Which of 11 crystals that contain tungsten comes to an elastic constant C44 of 109.1 GPa, within 5.0 GPa, was determined through successive PET-MAD-S 1.6 calculations in UPET 0.3.1, one candidate per run. The table below lists the candidates together with their volume per atom, taken from earlier calculations.

| candidate | structure | volume per atom (Å³) |
|---|---|---|
| WS3 | P6/mmm | 27.09 |
| Ta3WMo4N4 | P4mm | 12.27 |
| Li6WSiS8 | P-42m | 26.61 |
| TaNbWC3 | I4mm | 10.92 |
| Li2WSiO6 | P4/m | 9.45 |
| WSiC2 | P6_3mc | 11.39 |
| RbWAs2F | P4/mmm | 21.44 |
| Nb4WSi5 | R-3m | 16.59 |
| AlRu2W | Heusler | 14.21 |
| WSiGe | I4mm | 14.18 |
| WPbO4 | I4_1/amd | 17.31 |

For crystals that contain tungsten, earlier calculations indicate that the elastic constant C44 is mostly lower where the volume per atom is larger. The search made use of this.

A calculation for WS3, the first candidate, yields 18.1 GPa.

As the value is below the target, Nb4WSi5 is chosen next for its smaller volume per atom of 16.59 Å³, and it gives 112.3 GPa.

Its result meets the target of 109.1 GPa within the tolerance, which identifies it as the crystal sought.